The question is at which volume per atom the pressure of W (Pm-3m) reaches -19 GPa, within 2 GPa. We answer it with revPBE calculations in the unnamed code. Any run has to use one of 17.055, 17.796, 19.279, 20.021 and 20.762 Å³. Settings in between are not available.

Starting from 19.279 Å³, we obtain -8 GPa.

The value so far is too high. Since a smaller volume means a higher pressure, the next setting to try is 20.762 Å³, and it gives -19 GPa. That lands within the tolerance around the target -19 GPa, and we stop.